### Selection of crystals that contain manganese by density

Among 9 crystals that contain manganese, one is sought whose density equals 9.04 g/cm³, to within 0.08 g/cm³. Candidates are calculated one after another with SevenNet-0, using SevenNet 0.13.0. Each candidate's mean atomic mass has been determined previously and is shown below.

```
candidate           mean atomic mass (u)
Ti3NbMn4 (Fmmm)                       57
SmMn2AlAs (I4mm)                      72
MnSnBi2O6 (Cm)                        69
V2MnGa2Ni3 (Pn-3m)                    59
MnGeO3 (R-3)                          35
TaMnMoP3 (R3)                         71
Mn3Ga2Fe3 (Amm2)                      59
MnFeNi9Pt (Amm2)                      70
Mn6GaBi (P-6m2)                       76
```

The choice of candidates rests on earlier findings for crystals that contain manganese, according to which their mean atomic masses and densities mostly increase together.

The first candidate is V2MnGa2Ni3, and its density comes out at 8.13 g/cm³. As the result is too low, MnSnBi2O6 is chosen next, its mean atomic mass of 69 u being higher. It produces 7.44 g/cm³. The result for MnSnBi2O6 moved away from the target, contrary to the rule of thumb, which shows that the mean atomic mass does not determine the outcome alone. The search continues nonetheless. Since the value falls short of the target, the search turns to a crystal with a higher mean atomic mass, namely Mn6GaBi (76 u). The result is 9.02 g/cm³. This crystal thus satisfies the condition of the search, which ends here.